# A search among crystals of four elements for a chosen band gap on the k-point mesh

Among 12 crystals of four elements, I wanted to find one with a band gap on the k-point mesh of 1.6 eV, allowing 0.1 eV. Rather than calculating all of them, I computed the band gap on the k-point mesh with PBE+U in VASP 6.6.1 for one candidate after another. Zero stands for any gap under 0.1 eV. To guide the search, I use the mean atomic mass, which is known for all candidates and given below.

```
candidate    structure  mean atomic mass (u)
KVTeO4            P6_3                  40.2
CrAgS2O8          C2/m                  29.3
BaInCo4O7       Cmc2_1                  46.1
Rb4Mn3ZnF12      Im-3m                  40.0
BaYCr3O7          Cmm2                  41.2
NaCoGeO4        P6_222                  31.2
Sr5V3Fe2O14      P-3m1                  38.6
Sr8VPt3O16         I-4                  56.9
KGd2CuSe4         Cmcm                  91.6
LiCrSiO4          Pnma                  21.6
RbK2MnF5        P4/mbm                  34.8
Cs2TiNi3F12       R-3m                  39.9
```

In earlier results for crystals of four elements, the mean atomic mass and the band gap on the k-point mesh have mostly moved in opposite directions, a higher mean atomic mass going with a smaller band gap on the k-point mesh. I follow this trend in picking the next candidate.

I began with Cs2TiNi3F12, for which the band gap on the k-point mesh comes out as 2.4 eV.

As the value is too high, I went on to Sr8VPt3O16, whose mean atomic mass of 56.9 u is higher. The calculation gives 0.6 eV.

A straight line through the last two results puts the target at a mean atomic mass of about 47.5 u. Of the remaining candidates, BaInCo4O7 comes nearest, at 46.1 u, and it gives 0.4 eV.

The result for BaInCo4O7 does not follow the rule of thumb and lies further from the target. The mean atomic mass is therefore not the only factor, and I continue. As the value is too low, I went on to Rb4Mn3ZnF12, whose mean atomic mass of 40.0 u is lower. The calculation gives 3.2 eV.

A linear estimate from the last two results places the target near a mean atomic mass of 43.5 u. The closest remaining candidate is BaYCr3O7 (41.2 u), which gives 0.7 eV.

Since the value falls short of the target, the next candidate should have a lower mean atomic mass. I chose KVTeO4 (40.2 u) and obtained 1.7 eV.

The search is over: this is the crystal that meets the target of 1.6 eV.